## Which of the crystals of three elements has the wanted effective electron mass

The task is to find, among 10 crystals of three elements, one with an effective electron mass of 0.29 mₑ, within 0.03 mₑ. Candidates are calculated one by one with PBEsol in VASP. The band gap of every candidate has been calculated before. These values appear in the table.

```
candidate,structure,band gap (eV)
K7NaS4,P-43m,2.27
CsBrF,I4/mmm,2.58
ZnBeO2,I-42d,2.71
SrHfS3,P3m1,1.24
Ga3AlN4,Pm,2.36
Li9Sb2As,Cmcm,0.43
Zn4Te3Se,P3m1,0.61
K2SiO3,Cmcm,4.26
Zn4Te3Se,R3m,0.63
CdTeO4,Pmn2_1,1.13
```

The choice is guided by earlier results. For crystals of three elements, a larger band gap mostly means a larger effective electron mass. We start with K7NaS4, which gives 0.35 mₑ. Since the result is too high, the next choice is SrHfS3, with a smaller band gap of 1.24 eV. The calculation gives 0.77 mₑ. Contrary to the rule of thumb, SrHfS3 moved the result away from the target. The band gap does not account for everything. More candidates follow. Since the result is too high, the next choice is Li9Sb2As, with a smaller band gap of 0.43 eV. The calculation gives 0.27 mₑ. This crystal meets the target. No further candidates are needed.